Question: at what share of Ti replaced by Sc is the Young's modulus of Ti (hcp) equal to 137.18 GPa, within 3.00 GPa? Method: r2SCAN calculations with VASP 6.6.1. The choice is limited to 0, 50, 87.5 and 100 %, the only settings at which runs can be made.

The first run, at 100 %, gives 71.48 GPa. The first result, taken at an end of the range, was too low. That leaves settings on one side only, so we go on with 50 %, which yields 92.36 GPa. The step helped but was too short. Continuing to 0 % gives 136.70 GPa. The result is within the tolerance, so no more runs are needed. The search took three runs.

The following table summarises each run in the order of calculation.

```
share replaced (%)  Young's modulus (GPa)
100                                 71.48
50                                  92.36
0                                  136.70
```